## A target bulk modulus among crystals of space group Pmn2_1

The aim is to find, among 9 crystals of space group Pmn2_1, one with a bulk modulus of 52.8 GPa, within 2.0 GPa. Candidates are calculated one by one with PET-OMat-S+D3(BJ) in UPET. From earlier calculations, the mean nearest-neighbour distance is known for every candidate:

| candidate | mean nearest-neighbour distance (Å) |
|---|---|
| CsRbPb2I6 | 3.3061 |
| MgMnTe2 | 2.7183 |
| In2AsP | 2.5745 |
| WMoTe2Se2 | 2.6111 |
| Al2AsP | 2.3818 |
| Ga2AsP | 2.3805 |
| WMoSe3S | 2.4678 |
| Sb2S2IBr | 2.6836 |
| TaIrS4 | 2.3923 |

For crystals of space group Pmn2_1, earlier results link a larger mean nearest-neighbour distance to a lower bulk modulus in most cases, which helps pick the next candidate.

The first candidate is MgMnTe2, with a bulk modulus of 40.1 GPa.

The result falls short of the target, so a crystal with a smaller mean nearest-neighbour distance follows. In2AsP, with 2.5745 Å, gives 58.5 GPa.

Linear estimate: a mean nearest-neighbour distance of about 2.6190 Å. Nearest remaining candidate: WMoTe2Se2, at 2.6111 Å. Result: 53.1 GPa.

The result lies within the tolerance, so this is the crystal being sought.